# Choosing the biaxial strain in the (0001) plane that gives AlBSb2 (R3m) a target density

In this exercise we ask at which biaxial strain in the (0001) plane the density of AlBSb2 (R3m) reaches 4.783 g/cm³, within 0.008 g/cm³. We answer it with vdW-DF-C09 calculations in SIESTA 5.4.2. For this exercise, a calculation can be done at -1, -0.5, 0, +0.5 and +1 %, but not in between or beyond these values.

As a starting point we take 0 %, which gives 4.863 g/cm³. The current value is too high, and stretching a crystal usually lowers its density. Both together point to +0.5 % as the next setting. Running it gives 4.826 g/cm³. A straight line through the last two runs reaches the target at about +1.08 %. The nearest available setting is +1 %, and it gives 4.788 g/cm³. That is close enough to the target of 4.783 g/cm³, and we can stop.

All of the runs so far are collected in the following table, listed in the order they were made.

| strain (%) | density (g/cm³) |
|---|---|
| 0 | 4.863 |
| 0.5 | 4.826 |
| 1 | 4.788 |